The aim was to find the biaxial strain in the (100) plane at which the density of LuAgS2 (I4_1/amd) reached 6.78 g/cm³, within 0.01 g/cm³. This was answered with r2SCAN calculations in the unnamed code. No runs were possible between or beyond the listed settings, which were -1.6, -0.8, 0, +0.8 and +1.6 %.

The run at 0 % came first and gave 6.84 g/cm³. The result up to this point was too high, and stretching a crystal usually lowers its density. The search therefore went on with +0.8 %, which gave 6.78 g/cm³. That met the target of 6.78 g/cm³ within the tolerance, so the search stopped.